Determination of the pressure at which Al2HgTe4 (I-4) attains a given band gap

For Al2HgTe4 (I-4), the band gap depends on the pressure. The aim is to find the setting that gives 1.09 eV within a tolerance of 0.01 eV, and LDA calculations in SIESTA 5.4.2 are used for this. Only a limited set of settings is available for the calculations, namely 0, 1, 2 and 4 GPa.

The first run, at 0 GPa, gives 1.18 eV.

A result that is too high was obtained at the extreme setting used first. Hence only the settings on the remaining side need be considered. With 2 GPa, the value 1.01 eV is found.

If the last two points are joined by a straight line, the target is met at roughly 1.1 GPa. At 1 GPa, the nearest setting that can be used, the result is 1.09 eV.

This value is accepted, as it lies within the tolerance of the target.